At which strain along [0001] under uniaxial stress does the mean nearest-neighbour distance of Cu2TeSe (P-6m2) come to 2.5776 Å, within 0.0008 Å? We run PET-OMAD-S calculations in UPET to find out. At present the workflow accepts just the settings -1.6, -0.8, 0, +0.8 and +1.6 %.

We begin with a run at +0.8 %, which gives 2.5901 Å. The result so far is too high. Since stretching a crystal usually moves its atoms apart, the search moves to 0 %, which gives 2.5863 Å. The last two runs define a straight line that meets the target at roughly −1.83 %. We take −1.6 %, the nearest available setting, and obtain 2.5777 Å. This lies within the tolerance, and the search closes after three runs.